Which of the 15 crystals that contain magnesium has a bulk modulus of 118.2 GPa, within 3.0 GPa, is found by calculating candidates in turn with PBEsol in SIESTA 5.4.2. The table gives the formation energy of the candidates, taken from earlier calculations.

| candidate | structure | formation energy (eV/atom) |
|---|---|---|
| Mg2SiSnAs4 | I-4 | -0.27 |
| Mg2Bi | P6/mmm | 0.01 |
| MgNi4S6 | R-3 | -0.56 |
| MgSnS2 | P4/mmm | -0.95 |
| MgO | zinc blende | -2.66 |
| Mg7Se2S5 | I-4m2 | -1.38 |
| LiMgBi | half-Heusler | -0.42 |
| Mg3P2 | P-3m1 | -0.63 |
| MgSnSe2 | P4/mmm | -0.82 |
| Mg2ZnCdO4 | P4/mmm | -2.02 |
| Mg3ZnSe4 | Pm-3m | -1.09 |
| MgZn3Cd2O6 | P31m | -1.57 |
| Mg6SiTe2C | Fm-3m | -0.27 |
| MgHgSe2 | P6_3mc | -0.75 |
| Mg2AlAgTe4 | I-42m | -0.52 |

For crystals that contain magnesium, earlier results indicate that the bulk modulus is mostly lower where the formation energy is higher. The choice of candidates follows this trend.

We start with Mg6SiTe2C. The result is 54.4 GPa. Since the value is below the target, we move to a lower formation energy and take MgZn3Cd2O6, whose formation energy is -1.57 eV/atom. The result is 119.8 GPa. The tolerance is met, and the search ends with this crystal.